**Selecting one of the crystals of space group R-3c by its minimum direct gap**

Which of 11 crystals of space group R-3c has a minimum direct gap of 3.900 eV, within 0.100 eV? The minimum direct gap is calculated for one candidate at a time with LDA in FLEUR MaX-R8.1. Structural relaxation was done beforehand with PBEsol, a different method from that of the calculations themselves.

The candidates and their known mean atomic mass are as follows:

<table>
<tr><th>candidate</th><th>mean atomic mass (u)</th></tr>
<tr><td>Lu2O3</td><td>80</td></tr>
<tr><td>InF3</td><td>43</td></tr>
<tr><td>Cs6I4O</td><td>120</td></tr>
<tr><td>GaF3</td><td>32</td></tr>
<tr><td>YAlO3</td><td>33</td></tr>
<tr><td>Sc2O3</td><td>28</td></tr>
<tr><td>LuYO3</td><td>62</td></tr>
<tr><td>LaLuO3</td><td>72</td></tr>
<tr><td>Cs6Br4O</td><td>103</td></tr>
<tr><td>Ga2O3</td><td>37</td></tr>
<tr><td>AlF3</td><td>21</td></tr>
</table>

Among crystals of space group R-3c, a higher mean atomic mass has mostly gone with a smaller minimum direct gap in earlier results, and the search uses this as a guide. Starting with AlF3, the minimum direct gap comes out at 7.612 eV. Since the value is too high, the search turns to a higher mean atomic mass, choosing Cs6Br4O (103 u). It gives 1.886 eV. On a straight line through the two latest results, the target corresponds to a mean atomic mass near 74 u. Next is LaLuO3, the closest of those left at 72 u. It gives 3.802 eV. Since the value is within the tolerance, this crystal is the answer, and no further crystals need to be checked.